Calculations with r2SCAN, performed in VASP, are used to determine the pressure at which the volume per atom of GeSnTeS (P4/mmm) equals 25.370 Å³ to within 0.100 Å³. Calculations are available only at the following settings: 0, 2, 4 and 8 GPa.

Starting at 8 GPa, one obtains 23.398 Å³. The result up to this point is too low. Given that pressure lowers the volume per atom, the setting 4 GPa is examined next. It gives 24.641 Å³. According to a linear estimate based on the last two runs, the target should be met at about 1.7 GPa. At 2 GPa, the nearest setting that can be used, the result is 25.418 Å³. This value satisfies the tolerance, and the search therefore ends.